Crystals of space group P3_121: screening by elastic constant C13

Among 8 crystals of space group P3_121, one with an elastic constant C13 of 7 GPa within 1 GPa is sought. PBEsol calculations in VASP treat one candidate at a time. Earlier calculations provide the mean nearest-neighbour distance for all candidates, as shown here.

```
candidate  mean nearest-neighbour distance (Å)
B2S3                                    1.8051
BeH2                                    1.4296
Se                                      2.4431
Te                                      2.9114
BeF2                                    1.5519
InPO4                                   1.6287
BeCl2                                   2.0247
TiO2                                    1.8082
```

In earlier results for crystals of space group P3_121, those whose mean nearest-neighbour distance is larger mostly have a higher elastic constant C13. The selection follows this rule, restricted to crystals of space group P3_121.

A first calculation for B2S3 yields 13 GPa. Above target, so a smaller mean nearest-neighbour distance is needed. BeF2, at 1.5519 Å, gives 4 GPa. The last two results, joined by a straight line, point to a mean nearest-neighbour distance of about 1.6363 Å. Of the remaining crystals, InPO4 (1.6287 Å) is nearest, with 9 GPa. Search result: none. The expected mean nearest-neighbour distance lies between 1.5519 Å and 1.6287 Å, according to the search rule and the values computed so far. None of the untried candidates has a mean nearest-neighbour distance in this range. The closest value, 9 GPa, belongs to InPO4.